Finding the strain along [0001] under uniaxial stress that gives Au (P6_3/mmc) a chosen density

This section looks for the strain along [0001] under uniaxial stress that gives Au (P6_3/mmc) a density of 18.932 g/cm³, allowing a tolerance of 0.005 g/cm³. The calculations were carried out with PBEsol in GPAW. Only a fixed set of settings was available for the calculations, namely -1.5, -0.75, 0, +0.75 and +1.5 %, so the answer has to be one of these.

I started at 0 %, which gives 18.913 g/cm³. It is known that stretching a crystal usually lowers its density. As the result up to this point was too low, this pointed towards -1.5 %, which gave 18.946 g/cm³. A straight line through the last two runs reaches the target at about -0.86 %. The nearest available setting is -0.75 %, which gives 18.930 g/cm³. The result is within the tolerance of the target, so the search finished after three runs.